Which biaxial strain in the (0001) plane brings the volume per atom of MgCl2 (CdI2 type) to 22.11 Å³, within 0.02 Å³, can be answered with PET-OMat-S+D3(BJ) calculations in UPET, and that is what was done here. The calculations can only be done at 0, +0.5, +1 and +1.5 %, not at values in between.

The first run, at +1 %, gives 22.28 Å³. At this point the result is too high. We know that stretching a crystal usually gives it more volume, so the search moves to 0 %, and that run gives 21.97 Å³. Drawing a straight line through the two most recent points puts the target near +0.45 %, so the next run is at +0.5 %, the closest setting available, and it yields 22.12 Å³. The result is within the tolerance, which ends the search after three runs.